Question: at which strain along [001] under uniaxial stress does the volume per atom of PdIr2 (I4/mmm) reach 14.047 Å³, within 0.008 Å³? Answered with PET-OMAD-S calculations in UPET. Only the settings -3, -2, -1 and 0 % are open for runs.

Run 1 at -2 % yields 14.101 Å³. So far the result is too high. Because stretching a crystal usually gives it more volume, the search moves to -3 %. The result there is 14.051 Å³. This meets the target within the tolerance, and no further runs are needed.